### Adjusting biaxial strain in its plane to reach a target ionisation energy in Bi2Sb4Te3Se6 (single layer)

The aim of this series is to determine at which biaxial strain in its plane the ionisation energy of Bi2Sb4Te3Se6 (single layer) reaches 5.642 eV, within 0.010 eV. Calculations with PBE in GPAW are used to answer this. Runs are possible at -2.4, -1.2, 0, +1.2 and +2.4 % and at no other settings.

The initial run was made at 0 % and produced 5.583 eV.

As the value is too low and the direction of the dependence is not yet known, a second run followed at -2.4 %, with the result 5.475 eV.

On a straight-line estimate through the last two results, the target lies at about +1.3 %. The next run was therefore made at +1.2 %, the nearest possible setting, and gave 5.637 eV.

This value agrees with the target of 5.642 eV within the tolerance, and the search ends here.